Searching crystals of two elements for a chosen density

Among 9 crystals of two elements, we want one with a density of 9.844 g/cm³, give or take 0.200 g/cm³. The calculations use PET-OMat-S in UPET 0.3.1 and treat one candidate per run.

To guide the choice, here is the mean atomic mass of every candidate, known before the search.

\begin{tabular}{lrr}
\hline
candidate & structure & mean atomic mass (u) \\
\hline
Ir7W & Fm-3m & 191.17 \\
Co2Si & antifluorite & 48.65 \\
Ta5Mo3 & P4/mmm & 149.07 \\
GdIn & CsCl type & 136.03 \\
NiAg & P4/mmm & 83.28 \\
HfC & rock salt & 95.25 \\
Fe3Co5 & Pmm2 & 57.78 \\
TbN & rock salt & 86.47 \\
Hf2C & CdI2 type & 123.00 \\
\hline
\end{tabular}

To choose the next candidate, the workflow relies on earlier results for crystals of two elements: in these, a higher mean atomic mass mostly comes with a higher density.

The first candidate is Hf2C, and its density comes out as 12.328 g/cm³. Since the value is too high, we pick HfC, whose mean atomic mass is lower at 95.25 u. The calculation gives 12.630 g/cm³. Here the rule of thumb fails: the result for HfC lies further from the target. The mean atomic mass is only part of the picture, and the search continues. Since the value is too high, we pick Fe3Co5, whose mean atomic mass is lower at 57.78 u. The calculation gives 9.578 g/cm³. Too low, so we choose a higher mean atomic mass. The next candidate is NiAg (83.28 u), which gives 9.799 g/cm³. That settles it after four runs: this crystal is the one we were looking for.